At which biaxial strain in the (0001) plane does the density of WS2 (P6_3/mmc) come to 7.637 g/cm³, within 0.020 g/cm³? Calculations with PET-OMat-S+D3(BJ), performed in UPET, are used to answer this. Calculations are available only at the following settings: 0, +1.2, +2.4 and +3.6 %.

The starting point is 0 %. The result there is 7.784 g/cm³. With the result too high, the next setting is chosen on the side indicated by physics: stretching a crystal usually lowers its density. The run at +2.4 % returns 7.502 g/cm³. Using a linear estimate from the last two runs, the target lies at about +1.3 %. The nearest available setting, +1.2 %, gives 7.639 g/cm³. This satisfies the tolerance, and the search is concluded.